We looked for a crystal with a maximum zone-centre phonon frequency without LO shift of 697.4 cm⁻¹, within 20.0 cm⁻¹, among 12 crystals of three elements. Each candidate was calculated in turn with r2SCAN+D3(BJ) in the unnamed code. Previous calculations supplied the mean nearest-neighbour distance of all candidates, which are set out in the following table.

```
candidate,structure,mean nearest-neighbour distance (Å)
Cu2GeCl6,R-3,2.2327
Ba2SiO4,I4/mmm,2.0651
Ba2GeO4,I4/mmm,2.1489
Nb3SeS5,R3,2.4802
MgZn3S4,P3m1,2.3337
ZrHf2S6,P-3m1,2.5478
TiZnF6,R-3,1.8882
MoSeS,R3m,2.4446
YTaO4,P-4m2,2.0952
CuBS2,I-42d,2.0176
SrClF,P4/nmm,2.6821
Ga4Te3Se,Pm,2.5164
```

In choosing among the candidates, use was made of earlier results for crystals of three elements: those with a larger mean nearest-neighbour distance had mostly shown a lower maximum zone-centre phonon frequency without LO shift.

1. A first calculation, for MoSeS, gave a maximum zone-centre phonon frequency without LO shift of 444.2 cm⁻¹.
2. As the value was below the target, Ba2SiO4 was calculated next, having a smaller mean nearest-neighbour distance, 2.0651 Å. It gave 697.5 cm⁻¹.

This crystal matched the target, and the search was complete after two runs.